For SiGe5Sn3C9 (P31m), the biaxial strain in the (0001) plane is to be found at which the in-plane stress equals 6.9 GPa to within 0.7 GPa. The question is answered by calculations with SevenNet-0, using SevenNet 0.13.0. No settings other than -2, -1, +1 and +2 % were considered in the calculations.

A first run is made at -1 %. It gives -3.6 GPa.
The next run used +2 %, which gave 7.0 GPa. This setting was chosen on the side indicated by physics, since more stretching needs more tensile stress and the preceding value was too low.
This value lies within the tolerance, so the search was concluded after two runs.